**Finding a target change in volume per atom for CaHfO3 (cubic perovskite) by varying the pressure**

At which pressure does the change in volume per atom of CaHfO3 (cubic perovskite) reach -2.91 %, within 0.20 %? We answer this with calculations using r2SCAN in VASP. Runs are available at 3, 6, 9 and 12 GPa and at no other settings.

Our starting point is 9 GPa, which gives -4.39 %.

Since the value is too low and one run gives no direction, we probe at 6 GPa. This gives -3.01 %. That result is close enough to -2.91 %, and we can stop.